# Exercise: screening crystals of three elements for a target longitudinal speed of sound

Problem: which of 16 crystals of three elements has a longitudinal speed of sound of 8.4 km/s, within 0.2 km/s? We calculate the longitudinal speed of sound one candidate at a time, with PBEsol in VASP 6.6.1. The table lists the volume per atom of each candidate. These values come from earlier calculations.

| candidate | structure | volume per atom (Å³) |
|---|---|---|
| Al2PN | Cm | 14.74 |
| Sr2RuH6 | Fm-3m | 11.83 |
| Zn4Te3S | Pmm2 | 25.55 |
| Zn3HgS4 | P-43m | 20.66 |
| MgZn3Se4 | Cm | 23.35 |
| NaMoO2 | R-3m | 10.23 |
| TlCuSe2 | I-42d | 25.17 |
| La2ZnSi | Amm2 | 25.33 |
| GaAgTe2 | I-42d | 29.82 |
| Na3AgBr4 | Pm-3m | 24.81 |
| SnSiO4 | P-42_1m | 9.92 |
| NaLiS | half-Heusler | 19.40 |
| Cs2PtH6 | Fm-3m | 19.25 |
| Na2SnO3 | Cmcm | 14.84 |
| Be2SeS | P-4m2 | 15.51 |
| Rb3KBr4 | Pm-3m | 39.03 |

Earlier results for crystals of three elements show a trend. Those with a larger volume per atom mostly have a lower longitudinal speed of sound. We use this to guide the choice.

We start with Na3AgBr4. The calculation gives 3.3 km/s. This is too low. So we choose a crystal with a smaller volume per atom: SnSiO4, with 9.92 Å³. It gives 8.3 km/s. The tolerance is met. We have found the crystal after two runs.